Searching crystals that contain iron for a target volume per atom

Which of 11 crystals that contain iron has a volume per atom of 12.79 Å³, within 0.10 Å³? The volume per atom is calculated with PBE+U in VASP 6.6.1 for one candidate at a time.

Each candidate's mean atomic mass is known in advance and appears in the following table.

```
candidate,structure,mean atomic mass (u)
Li3Fe2Si2O8,Pc,21.1
FeAg5Si2O8,C2,48.7
Gd2Fe5Si8,P-3m1,54.6
LiFe2Ni3O8,R3m,30.2
SrFe2Sb2O7,R32,46.2
Sr3Fe2TeO9,P-3m1,43.1
FeNiSi2O6,C2/c,26.7
VFeSbO6,P4_2nm,36.1
Mn5Fe2SbO12,Cm,35.0
Sr3FeIrO6,R-3c,55.2
SrLuFe2O5,Pmma,50.5
```

Earlier results for crystals that contain iron show that those with a higher mean atomic mass mostly have a larger volume per atom. This guides the choice of candidates. For Sr3FeIrO6, the first candidate, the calculation gives 13.83 Å³. Because the result is too high, SrLuFe2O5 is calculated next. Its mean atomic mass of 50.5 u is lower, and it yields 12.75 Å³. SrLuFe2O5 meets the target with 12.75 Å³, after two runs.